Setting the uniaxial stress of TiCo2 (P6_3/mmc) through the strain along [0001] under uniaxial stress

Calculations with PBEsol in the unnamed code are used to find the strain along [0001] under uniaxial stress that brings the uniaxial stress of TiCo2 (P6_3/mmc) to -6.29 GPa, within 0.70 GPa. Calculations are available only at the following settings: -2, -1, +1 and +2 %.

The first run, at -1 %, gives -3.34 GPa.

Because more stretching needs more tensile stress and the value so far is too high, -2 % is the setting to try next. It gives -6.77 GPa.

With -6.77 GPa at -2 %, the target of -6.29 GPa is met after two runs.

By interpolation, the setting for exactly -6.29 GPa is about -1.86 %.